MgCdTeS (P3m1): adjusting biaxial strain in the (0001) plane to reach a required volume per atom

In this example, runs with PBEsol in Quantum ESPRESSO are made at different settings of biaxial strain in the (0001) plane until the volume per atom of MgCdTeS (P3m1) lies within 0.06 Å³ of 27.74 Å³. The setting can take only the values -3.6, -2.4, -1.2 and 0 %, and each run uses one of these.

Starting at 0 %, the calculation gives 28.54 Å³. The current value is too high, and stretching a crystal usually gives it more volume. Accordingly, -1.2 % is chosen next. It gives 28.15 Å³. A straight line through the last two points puts the target near -2.5 %. We run at -2.4 %, the nearest available setting, and obtain 27.74 Å³. This agrees with the target of 27.74 Å³ to within the tolerance, which ends the search after three runs.